A search over the pressure for a target minimum direct gap of Si3SnO8 (R3m)

The task is to find the pressure that brings the minimum direct gap of Si3SnO8 (R3m) to 6.945 eV, within 0.010 eV. Each run is a calculation with GLLB-SC in GPAW 26.7.0. Before these calculations, all structures were relaxed with LDA. Runs are possible at 0, 2.5, 5 and 7.5 GPa, and at no other setting.

The first setting is 0 GPa. It gives 6.715 eV. The value from the first run is too low. That run used the outermost setting, so nothing lies further in that direction. We therefore turn to 2.5 GPa, and obtain 6.823 eV. Drawing a straight line through the last two points, we expect the target near 5.3 GPa. The run at 5 GPa, the nearest setting, gives 6.901 eV. A straight line through the two latest results suggests about 6.4 GPa. Since 7.5 GPa is the nearest setting, we run there. It gives 6.948 eV. This lies within the tolerance of the target, so the search ends.